Finding the biaxial strain in the (100) plane at which CaMgF4 (P4/mmm) has a given minimum direct gap

We want the minimum direct gap of CaMgF4 (P4/mmm) to be 9.159 eV, within 0.005 eV. The question is which biaxial strain in the (100) plane gives this. Calculations with PBE0@PBE in GPAW answer it. Structure relaxation was done earlier, with PBE. Only the following settings can be computed: -2, -1, 0, +1 and +2 %.

The first run is at 0 %. It gives 9.192 eV. This is too high. One run does not show which way to go. So a second run is made at +1 %. It gives 9.158 eV. This meets the target of 9.159 eV within the tolerance. The search took two runs. If we interpolate between the runs, the value 9.159 eV lies at about +0.97 %.